We run VASP with LDA at several values of the pressure until the maximum zone-centre phonon frequency without LO shift of GeO2 (rutile) lies within 4 cm⁻¹ of 898 cm⁻¹. We restrict the calculations to the settings 0, 4, 8, 12 and 16 GPa, since the setup admits no others.

Starting at 0 GPa, we find 841 cm⁻¹.

The value from the first run is too low. That run used an extreme setting, so the search moves to the one side left open and tries 8 GPa. The result is 881 cm⁻¹.

From a linear estimate through the last two points, the target lies at about 11.4 GPa. At the nearest setting, 12 GPa, we find 900 cm⁻¹.

This lies within the tolerance, and the search ends after three runs.